Which of 11 crystals of two elements has a minimum direct gap of 1.70 eV, to within 0.06 eV, is determined by calculating one candidate after another with LDA in GPAW. For each candidate, the formation energy has been obtained in earlier calculations. These values are collected in the table below.

```
candidate	formation energy (eV/atom)
GeS2 (CdI2 type)	-0.3729
La2O3 (P-3m1)	-3.7239
SiGe4 (C2/m)	0.0098
MgSe2 (Pa-3)	-0.8616
In2S3 (I4_1/amd)	-0.6774
WS2 (R3m)	-1.0439
Ca2Pb (antifluorite)	-0.6159
GaN (zinc blende)	-0.7085
Sn3N4 (P31c)	0.0282
GaAs (zinc blende)	-0.3161
TiO2 (rutile)	-3.3838
```

Candidates were chosen with reference to earlier results for crystals of two elements, which show that a higher formation energy mostly goes with a smaller minimum direct gap.

The calculation for In2S3, chosen as the first candidate, gives 1.02 eV. Since the value is too low, the search moves to a lower formation energy. For WS2, with -1.0439 eV/atom, 1.98 eV is obtained. A straight line through the last two results places the target at a formation energy of about -0.9370 eV/atom. Of the remaining candidates, MgSe2 (-0.8616 eV/atom) comes closest and gives 1.68 eV. This crystal is thus the one sought, and no further candidates were calculated. In total, three runs were made.